We search 10 crystals of space group R3m that contain nitrogen for a bulk modulus of 191.2 GPa, allowing 6.0 GPa. The bulk modulus of each candidate is computed separately with PET-MAD-S 1.6 in UPET 0.3.1. For each candidate, the formation energy is known from earlier calculations and is shown below.

```
candidate   formation energy (eV/atom)
ScAl2GaN4                        -1.30
AlIn4Sb3N2                        0.14
MgGeN2                           -0.54
Al2PN                            -0.81
InBSbN                            0.01
Ge2SnN4                           0.03
InBAsN                           -0.19
AlInSbN                          -0.10
InBPN                            -0.28
GaIn4As2N3                        0.00
```

Candidates are chosen using a trend seen in earlier results for crystals of space group R3m that contain nitrogen. Those with a higher formation energy mostly show a lower bulk modulus.

The calculation for InBSbN, the first candidate, yields a bulk modulus of 88.4 GPa.

Since the value is below the target, we turn to ScAl2GaN4, with a lower formation energy of -1.30 eV/atom. It returns 238.5 GPa.

A linear estimate from the last two results gives a formation energy of about -0.89 eV/atom. The closest remaining candidate is Al2PN, at -0.81 eV/atom, which yields 121.7 GPa.

The search ends without a match. From the results so far and the rule that guided the search, the wanted crystal should have a formation energy between -1.30 eV/atom and -0.81 eV/atom, but none of the untried candidates lies in that range. The closest result was that of ScAl2GaN4, at 238.5 GPa.